## Picking from crystals of four elements by minimum direct gap

Search among 9 crystals of four elements for a minimum direct gap of 3.3 eV, tolerance 0.1 eV. Each candidate run separately with r2SCAN+D4 in VASP. Relaxation was done separately, with PBE+D3(BJ).

Mean atomic mass for all candidates, known beforehand:

| candidate | structure | mean atomic mass (u) |
|---|---|---|
| InBi3Se3S3 | R3m | 107 |
| Sb2TeSeS | R3m | 96 |
| CaCdH4O4 | P2/m | 22 |
| Bi3SbTe5Se | Pm | 147 |
| Ga3InSe3S | P3m1 | 74 |
| Ga3InTeSe3 | P3m1 | 86 |
| In3TeSeS | Cm | 97 |
| AgSbBr2F2 | Pmn2_1 | 71 |
| Rb2Na2Br2O | I4/mmm | 56 |

Earlier results on crystals of four elements: as the mean atomic mass rises, the minimum direct gap mostly falls. A higher mean atomic mass usually means a smaller minimum direct gap. This guides which candidate to try.

Run 1 is Rb2Na2Br2O. Its minimum direct gap comes out at 1.4 eV.

This is below the target, so a crystal with a lower mean atomic mass is next: CaCdH4O4, with 22 u. It gives 3.3 eV.

This crystal is the one we wanted. Search done after two runs.